The aim was to find which of 13 crystals that contain aluminium had a band gap of 1.8 eV, within 0.1 eV. The band gap was calculated for one candidate at a time with r2SCAN in VASP. The crystal structures had been relaxed with PBEsol before these calculations. The mean atomic mass of each candidate was already known and is listed below.

<table>
<tr><th>candidate</th><th>mean atomic mass (u)</th></tr>
<tr><td>NbAlO4 (C2/m)</td><td>30.65</td></tr>
<tr><td>AlCuW2O8 (C2/c)</td><td>48.85</td></tr>
<tr><td>AlGa2Co3 (I4/mmm)</td><td>57.20</td></tr>
<tr><td>Zn2Al2GaInO8 (C2/m)</td><td>35.52</td></tr>
<tr><td>AlGa2N3 (Cm)</td><td>34.74</td></tr>
<tr><td>Al3InN4 (Cm)</td><td>31.47</td></tr>
<tr><td>ZnAl (Pmma)</td><td>46.18</td></tr>
<tr><td>AlNi (R-3m)</td><td>42.84</td></tr>
<tr><td>Al5As3P2 (Imm2)</td><td>42.16</td></tr>
<tr><td>AlIn4As5 (R3m)</td><td>86.09</td></tr>
<tr><td>AlNi2Cu2 (R-3m)</td><td>54.29</td></tr>
<tr><td>AlGaIn2Se6 (P-6m2)</td><td>80.02</td></tr>
<tr><td>NbAl6W (C2/m)</td><td>54.83</td></tr>
</table>

The choice of candidates followed a trend seen in earlier results for crystals that contain aluminium: where the mean atomic mass was higher, the band gap was mostly smaller.

Candidate 1, ZnAl, gave a band gap of 0.0 eV.

Below target, so the search moved to a lower mean atomic mass: NbAlO4 (30.65 u) gave 4.0 eV.

The last two results, joined by a straight line, pointed to a mean atomic mass of about 39.19 u. Among the remaining crystals, Al5As3P2 was closest at 42.16 u, giving 1.8 eV.

This crystal met the target, so the search stopped here.